The task was to find, among 13 crystals with the Heusler structure, one whose Debye temperature was 225.40 K within 10.00 K. Candidates were calculated one at a time with PBEsol in VASP 6.6.1.

The table below lists the mean nearest-neighbour distance of each candidate from earlier calculations.

\begin{tabular}{lr}
\hline
candidate & mean nearest-neighbour distance (Å) \\
\hline
TiTaFe2 & 2.575 \\
TaNbMo2 & 2.767 \\
ScInNi2 & 2.679 \\
FeCo2Si & 2.401 \\
AlGaRu2 & 2.583 \\
Al2CoAg & 2.598 \\
Y2AgAu & 3.084 \\
KNa2As & 3.173 \\
Li2TlPb & 3.005 \\
Li2InPb & 2.968 \\
KNa2Sb & 3.328 \\
NbV2W & 2.671 \\
Fe2CoRh & 2.503 \\
\hline
\end{tabular}

Earlier results for crystals with the Heusler structure showed that those with a larger mean nearest-neighbour distance mostly had a lower Debye temperature, and this guided the choice.

We started with FeCo2Si, which gave 497.44 K.

The result was above the target, so Y2AgAu came next, at a larger mean nearest-neighbour distance of 3.084 Å. It gave 226.58 K.

This was the crystal being looked for, and the search ended there.